**Choosing share of N replaced by P to set the mean nearest-neighbour distance of AlGa2N3 (I-4m2)**

I search for the share of N replaced by P that brings the mean nearest-neighbour distance of AlGa2N3 (I-4m2) to 1.972 Å ± 0.020 Å, calculating with PBEsol in the unnamed code. Available settings: 0, 16.7, 50, 83.3 and 100 %. Calculations at other settings are not possible.

Run one, at 50 %: 2.049 Å. This is too high. A single run does not tell me the direction, so I add a run at 0 % and get 1.921 Å. A linear estimate from the two latest runs gives about 20 %. The closest setting I can use is 16.7 %. It gives 1.970 Å. That is within the tolerance, so the search ends here.

Table of runs, in order of execution:

| share replaced (%) | mean nearest-neighbour distance (Å) |
|---|---|
| 50 | 2.049 |
| 0 | 1.921 |
| 16.7 | 1.970 |